The question addressed is which of 12 crystals that contain sodium has a transverse speed of sound of 2.05 km/s, within 0.05 km/s. The transverse speed of sound is calculated one candidate at a time with PBEsol in SIESTA.

The following table gives the mean atomic mass, already known, for each candidate.

```
candidate	structure	mean atomic mass (u)
KNaI2	R-3m	79
NaSn3	Cu3Au type	95
NaCl	rock salt	29
NaIn3	Cu3Au type	92
Na3IO	Pm-3m	42
NaGe2	CdI2 type	56
NaMg2AlTe4	I-42m	76
Na3SbSe4	I-43m	63
Na2BrCl	P4/mmm	40
NaZn3	Cu3Au type	55
NaLi2P	Heusler	17
Na3AsSe4	I-43m	57
```

The selection is guided by a trend seen in earlier results for crystals that contain sodium: where the mean atomic mass is higher, the transverse speed of sound is mostly lower. A first calculation was made for Na2BrCl, giving 2.23 km/s. That is too high, so the next candidate should have a higher mean atomic mass: Na3IO, with a mean atomic mass of 42 u. It gives 2.58 km/s. The result for Na3IO moved away from the target, against the rule of thumb, so the mean atomic mass is evidently not all that counts. The search was continued. Since the result was too high, Na3AsSe4 was chosen next for its higher mean atomic mass of 57 u. A value of 1.53 km/s was obtained. A linear estimate from the last two results places the target near a mean atomic mass of 50 u. The closest remaining candidate is NaZn3, at 55 u, for which 2.24 km/s was obtained. The last result lies above the target, which points to a crystal with a higher mean atomic mass. NaGe2, at 56 u, produces 2.06 km/s. This crystal is therefore taken to be the one sought, and the search is concluded after five runs.